Target band gap for Zn4SeS3 (P3m1) through adjustment of the thickness of a film with (11-20) faces

For Zn4SeS3 (P3m1), we search for the thickness of a film with (11-20) faces that brings the band gap to 3.56 eV within 0.03 eV. Each run is an HSE06@PBE calculation in GPAW 26.7.0. All structures used here were first relaxed with LDA. Only the settings 3.8, 5.7, 7.6 and 9.5 Å can be computed, and the search is restricted to these values.

At 7.6 Å, the first calculation gives 3.74 eV.

The value is above the target. With only one point we cannot tell the direction, so we try 3.8 Å next and get 4.22 eV.

We reverse direction and run at 9.5 Å, which gives 3.56 eV.

That is close enough to the target of 3.56 eV, and the search stops after three runs.